### Finding the pressure at which ScAlO3 (R3c) reaches a wanted mean nearest-neighbour distance

For ScAlO3 (R3c), we ask which pressure gives a mean nearest-neighbour distance of 1.896 Å, with a tolerance of 0.001 Å, and answer it with PBEsol runs in GPAW. Runs can be performed at 0, 2.5, 5 and 7.5 GPa, but not at any intermediate setting.

At 0 GPa, the first result is 1.917 Å. Given that pressure usually brings the atoms closer together, we step from a result that is too high to 5 GPa. There we find 1.902 Å. A straight line through the last two runs reaches the target at about 7.0 GPa. The nearest available setting, 7.5 GPa, gives 1.896 Å. That result meets the target of 1.896 Å within the tolerance, and we stop after three runs.

Here is the full list of runs, in the same order as they were made.

| pressure (GPa) | mean nearest-neighbour distance (Å) |
|---|---|
| 0 | 1.917 |
| 5 | 1.902 |
| 7.5 | 1.896 |